## Target volume per atom for NbSiC2 (P3m1): a search over strain along [11-20] under uniaxial stress

At which strain along [11-20] under uniaxial stress does the volume per atom of NbSiC2 (P3m1) come to 12.21 Å³, within 0.01 Å³? Calculations with PBEsol, run in VASP 6.6.1, are used to settle this. Runs are possible only at the following settings: -2, -1, 0, +1 and +2 %.

The initial run is made at -1 % and returns 12.03 Å³. The latest result is too low. The next setting is taken from the side indicated by the fact that stretching a crystal usually gives it more volume, so the search proceeds to 0 %, where the value is 12.09 Å³.

The linear estimate from the last two runs is about +2.0 %. Taking the nearest available setting, +2 %, the calculation gives 12.21 Å³. This result lies within the tolerance around the target of 12.21 Å³, so the search stops here after three runs.